The question here is at which pressure the density of In2CuAu4Sn (Pmm2) comes to 14.463 g/cm³, to within 0.070 g/cm³. Calculations with PBEsol in VASP are used to find it. We are restricted here to a fixed set of settings, namely 0, 4, 8, 12 and 16 GPa.

The first run, at 0 GPa, gives 12.905 g/cm³.
The result is too low. Physics helps with the next choice here: pressure raises the density. Following this, we move to 4 GPa, which gives 13.452 g/cm³.
Fitting a straight line to the last two points, we expect the target at roughly 11.4 GPa. The closest available choice, 12 GPa, yields 14.328 g/cm³.
The last step went the right way but not far enough, so we go further, to 16 GPa. This gives 14.670 g/cm³.
At this point the search stops. The results for 12 GPa and 16 GPa, two adjacent settings, enclose the target of 14.463 g/cm³, but neither is within the tolerance, and no setting lies between them. Of the two, 12 GPa comes closest with 14.328 g/cm³. Interpolating linearly, one would expect the target near 13.6 GPa.

The following table gathers every run discussed so far, listed in the order in which they were performed.

```
pressure (GPa),density (g/cm³)
0,12.905
4,13.452
12,14.328
16,14.670
```